Using HSE06@PBE in GPAW, we search for the biaxial strain in the (001) plane at which the band gap of Si3Ge3N8 (Pm) lies within 0.01 eV of 4.50 eV. We start from structures that had already been relaxed with PBE. In this exercise the calculations can be carried out only at the settings -0.5, 0, +0.5 and +1 %, so the answer must be chosen from among these values.

A first calculation at 0 % yields 4.58 eV. We are above the target and do not yet know the direction to move in, so we calculate at +0.5 % as well and get 4.50 eV. Since this is close enough to the target of 4.50 eV, no further runs are needed.